Looking for the pressure that gives CoCu (Cmmm) the wanted density

Task: tune the pressure until CoCu (Cmmm) has a density of 9.708 g/cm³, within 0.040 g/cm³. All runs are PBEsol in Quantum ESPRESSO 7.5. The available settings are limited to 0, 5, 10 and 20 GPa, and the answer must be sought among these.

First run at 0 GPa: 9.294 g/cm³.

With the value too low and knowing that pressure raises the density, we step over to 10 GPa. That run gives 9.725 g/cm³.

Close enough to 9.708 g/cm³, so we're done.